This section follows a search through 12 crystals of three elements for a formation energy of -1.4720 eV/atom, with a tolerance of 0.0600 eV/atom, where each candidate was calculated in turn with LDA in the unnamed plane-wave code. Each candidate's mean atomic mass, available before the search, appears in the table below.

| candidate | structure | mean atomic mass (u) |
|---|---|---|
| Ta3V2N5 | Amm2 | 71.48 |
| Ti3InN4 | Pm-3m | 39.31 |
| GeSn3C2 | I-4m2 | 75.46 |
| WMo2C3 | P-6m2 | 68.63 |
| Zr2MoN3 | Immm | 53.40 |
| MnFe3Ge8 | C222 | 66.96 |
| NaSbO3 | cubic perovskite | 38.55 |
| Ni7Si2Ge2 | P3m1 | 55.66 |
| CoNi3Si8 | Imma | 38.31 |
| CoPdTe4 | P2/m | 112.63 |
| Sc3Ga2N5 | R-3m | 34.43 |
| MgSnO2 | P4mm | 43.75 |

For crystals of three elements, previous results indicate that the formation energy is mostly higher when the mean atomic mass is higher, and the search made use of this. The first calculation, for CoPdTe4, gives a formation energy of -0.3221 eV/atom. Being too high, the result leads to GeSn3C2, a candidate with a lower mean atomic mass of 75.46 u. Its calculation gives 0.5984 eV/atom. With GeSn3C2, the value moves away from the target rather than toward it, so the mean atomic mass cannot be the whole story. The search therefore continues. To bring the value down, the search moves to a lower mean atomic mass and takes Sc3Ga2N5 (34.43 u), which gives -1.4787 eV/atom. This is the crystal that was sought, and the search ends here.